The task was to identify which of 13 films that contain oxygen has an electron affinity of 2.946 eV within 0.100 eV. The electron affinity was computed successively for individual candidates with r2SCAN in GPAW 26.7.0. The following table gives the band gap of the candidates, taken from earlier calculations.

```
candidate	crystal structure	film	band gap (eV)
Bi2SeO2(101)	I4/mmm	7.4 Å	2.2
HfSnO4(100)	Cmmm	13.5 Å	2.0
AlInO3(11-20)	R3m	9.7 Å	1.9
BaO2(001)	I4/mmm	10.3 Å	2.8
SrSO3(010)	P2_1/m	5.3 Å	4.7
Y2Si2O7(010)	P2_1/c	5.4 Å	4.3
NaNO2(110)	Imm2	6.1 Å	3.1
YOF(100)	P4/nmm	7.6 Å	4.5
MgHf2O5(001)	Cmcm	5.2 Å	3.9
YScO3(010)	P2_1/m	7.5 Å	3.8
KNO3(11-20)	R3m	5.5 Å	3.9
HfO2(010)	P2_1/c	10.3 Å	2.3
Al2O3(11-20)	R3m	6.0 Å	4.9
```

For films that contain oxygen, earlier results indicate that the electron affinity is mostly smaller where the band gap is larger. The search made use of this relation. The first candidate, MgHf2O5(001), gives an electron affinity of 1.843 eV. To raise the result, we selected a crystal with a smaller band gap: NaNO2(110), at 3.1 eV. Its calculation yields 2.934 eV. As this value matches the target within the tolerance, the search ends with this crystal, after two runs in total.